At which strain along [100] under uniaxial stress does the uniaxial stress of Fe (I4/mmm) reach 3.6 GPa, within 0.8 GPa? We answer this with PBE calculations in VASP. Keep in mind that runs can be done at -1.6, -0.8, +0.8 and +1.6 % and nowhere in between.

At -0.8 %, the first result is -4.2 GPa.
Because more stretching needs more tensile stress, a value that is too low points to +0.8 %. That run gives 4.0 GPa.
This meets the target within the tolerance, and the search ends.